I want to know at what pressure the volume per atom of TiTaO4 (P-4m2) comes to 9.365 Å³, within 0.030 Å³, and I determine this from PBEsol calculations run in VASP 6.6.1. Runs are available only at 0, 4, 8, 12 and 16 GPa.

The first run, at 0 GPa, gives 10.063 Å³. It is known that pressure lowers the volume per atom. The value I have is too high, so I stepped to 8 GPa on the appropriate side and obtained 9.683 Å³.

From the last two runs, a linear estimate points to about 14.7 GPa, so I chose 16 GPa as the nearest available setting. It gives 9.383 Å³. The result is within tolerance of the target, so no further runs are needed. Total: three runs.